### ZnPbSeS (P3m1): choosing the strain along [0001] under uniaxial stress to obtain a given minimum direct gap

To find the strain along [0001] under uniaxial stress that brings the minimum direct gap of ZnPbSeS (P3m1) to 0.581 eV within 0.006 eV, a series of rev-vdW-DF2 calculations was run in VASP. Calculations are, however, available only at -1.5, 0, +1.5 and +3 %, so the answer must be drawn from these settings alone.

We begin at −1.5 %, which gives 0.450 eV. At the extreme setting tried first, the value came out too low. This leaves only the settings on one side of it, and of these +1.5 % is the next to be tried, yielding 0.527 eV. Drawing a straight line through the two most recent results, one expects the target at roughly +3.6 %. At +3 %, the nearest available setting, the value is 0.578 eV. The target of 0.581 eV is thereby met to within the tolerance, and the search stops here.